# Which biaxial strain in the (10-10) plane brings ZnTe (wurtzite) to the wanted effective electron mass

At which biaxial strain in the (10-10) plane does ZnTe (wurtzite) reach an effective electron mass of 0.091 mₑ, within 0.001 mₑ? I worked this out with PBEsol calculations in GPAW 26.7.0. For the setting itself, the options are limited to -2.4, -1.6, -0.8 and 0 %.

I started at 0 %, which gave 0.089 mₑ.

Because the starting run was at the edge of the settings and fell short, the candidates narrowed to one side. Running -1.6 % gave 0.125 mₑ.

With the target between the values at -1.6 % and 0 %, the next setting was -0.8 %, which gave 0.091 mₑ.

Since that falls inside the tolerance, no further runs were needed. In total it took three runs.